In this part I wanted to find out at which pressure the band gap of Rb2SnCl6 (Fm-3m) reaches 2.971 eV, within 0.010 eV. To answer this I ran calculations with SCAN in VASP. Runs were possible only at 0, 0.5, 1, 1.5 and 2 GPa, so I had to choose from these values.

For a starting point I chose 0 GPa. This gave 3.011 eV. Since I had started at one end of the range and the result was too high, I could only move in one direction. I chose 1 GPa next, and it gave 2.921 eV. The straight line through the two most recent points meets the target at about 0.44 GPa, so I chose 0.5 GPa as the nearest possible setting. This gave 2.948 eV. Neither 0 GPa nor 0.5 GPa gives a result within the tolerance of the target, although the target of 2.971 eV lies between their results and the two settings are neighbours. The best I could get was 2.948 eV with 0.5 GPa. A straight line between the two results reaches the target at roughly 0.32 GPa.